A density of 4.69 g/cm³, within 0.30 g/cm³, is the target for a search among 12 crystals of space group P2/m that contain copper. Each candidate is calculated in turn with PBEsol in Quantum ESPRESSO 7.5.

The mean atomic mass is already known for each candidate and is listed below.

| candidate | mean atomic mass (u) |
|---|---|
| CoCu | 61 |
| CoNi2Cu | 60 |
| Al2CoCu | 44 |
| Sc2CuAgO4 | 41 |
| Al2CuPt | 78 |
| Co4NiCu2Pt | 77 |
| AlInCu2O4 | 42 |
| AlCu2Pt | 87 |
| VCuI2F | 77 |
| Mn3CuF8 | 32 |
| Al2NiCu | 44 |
| TiNbCu2 | 67 |

A trend is known from earlier results for crystals of space group P2/m that contain copper: a higher mean atomic mass mostly goes with a higher density. It is applied here to guide the choice. Calculation of the first candidate, Al2CuPt, yields 9.35 g/cm³. A lower mean atomic mass is sought because the last value is too high. The candidate Al2NiCu (44 u) is taken and gives 5.81 g/cm³. A straight-line estimate through the last two results gives a mean atomic mass of about 33 u. The nearest remaining candidate, Mn3CuF8 at 32 u, yields 4.28 g/cm³. A linear estimate from the last two results places the target at a mean atomic mass near 35 u. The closest remaining candidate is Sc2CuAgO4, at 41 u, which yields 5.18 g/cm³. In total, four runs were made. According to the results and the rule of the search, the mean atomic mass of the wanted crystal should lie between 32 u and 41 u. Since no untried candidate has a value in that range, the search is stopped. The nearest result was that of Mn3CuF8, 4.28 g/cm³.